Finding the biaxial strain in the (100) plane that gives TiTaN (P4/nmm) a chosen strain normal to the plane

At which biaxial strain in the (100) plane does the strain normal to the plane of TiTaN (P4/nmm) reach 1.094 %, to within 0.100 %? Calculations with PBE in the unnamed plane-wave code answer this. Calculations are limited to -1, -0.5, +0.5 and +1 %.

The search begins at +1 %, which gives -0.855 %. +0.5 % is tried next because the value so far is too low and a crystal that is stretched in a plane usually gets thinner across it. The result is -0.450 %.

A straight line through the two latest points meets the target at roughly -1.41 %. Next is -1 %, the nearest available, giving 1.045 %. That meets the target of 1.094 % within the tolerance, so no further runs are needed.